Among 11 crystals that contain magnesium, we look for an effective electron mass of 0.170 mₑ, within 0.006 mₑ, by computing one candidate at a time with AM05 in VASP.

For each candidate, the minimum direct gap is known from earlier calculations, as the following table shows.

| candidate | structure | minimum direct gap (eV) |
|---|---|---|
| MgTe | zinc blende | 2.406 |
| SrMgO2 | P4/mmm | 1.942 |
| Mg2Ag2CS | P4mm | 0.422 |
| Mg2C3 | Pnnm | 2.634 |
| Mg2ZrTiO6 | P4/mmm | 1.196 |
| Mg4TeSe2S | Pm | 1.904 |
| SrMgS2 | P4/mmm | 1.617 |
| MgZnHgTe3 | Imm2 | 0.694 |
| Na2Mg2CS | P4mm | 0.877 |
| Mg3CdO4 | Pm-3m | 3.050 |
| Mg2HfTiO6 | Fm-3m | 1.268 |

The choice follows a trend from earlier results: among crystals that contain magnesium, a larger minimum direct gap mostly comes with a larger effective electron mass. We start with Mg2Ag2CS and obtain an effective electron mass of 0.138 mₑ. Since the result is too low, the next candidate has a larger minimum direct gap. MgZnHgTe3 (0.694 eV) gives 0.070 mₑ. Against expectation, the result for MgZnHgTe3 is further from the target, so the minimum direct gap gives only partial guidance. We keep searching. To bring the value up, we move to SrMgS2, which has a larger minimum direct gap (1.617 eV). Its result is 0.195 mₑ. From a straight line through the two most recent results, the target corresponds to a minimum direct gap of about 1.432 eV. The closest remaining crystal is Mg2HfTiO6 (1.268 eV), with a result of 0.285 mₑ. With Mg2HfTiO6, the value moves the wrong way, which shows that factors besides the minimum direct gap matter. We proceed with further candidates. Since the result is too high, the next candidate has a smaller minimum direct gap. Na2Mg2CS (0.877 eV) gives 0.176 mₑ. The crystal thus meets the target of 0.170 mₑ, and no further candidate is needed.